For AlBN2 (P3m1), the pressure is to be found at which the volume per atom equals 8.07 Å³ within 0.02 Å³. To this end, a series of calculations is performed in VASP with AM05. Runs were possible at 0, 4, 8 and 16 GPa only, and the discussion below is confined to these settings.

Beginning at 0 GPa, the first run returns 8.20 Å³. At 8 GPa, the calculation gives 7.96 Å³. This setting was selected because the preceding value was too high and because pressure lowers the volume per atom.

A linear estimate based on the last two runs places the target near 4.3 GPa. The closest setting that can be used is 4 GPa, and there the result is 8.08 Å³. The result agrees with the target of 8.07 Å³ to within the tolerance, so no further runs are required.